Let's find which biaxial strain in the (0001) plane brings the mean nearest-neighbour distance of Zn3Cd2Se2S3 (R3m) to 2.4321 Å, within 0.0020 Å. The calculations use Stillinger-Weber in LAMMPS. We can only run the calculation at a fixed set of settings, namely -1.6, -0.8, 0, +0.8 and +1.6 %.

Starting at 0 %, the result is 2.4389 Å.

The current value is too high. It is known that stretching a crystal usually moves its atoms apart. Following that, the next setting is -0.8 %, with a result of 2.4310 Å.

That is within the tolerance, so the search ends here, after two runs.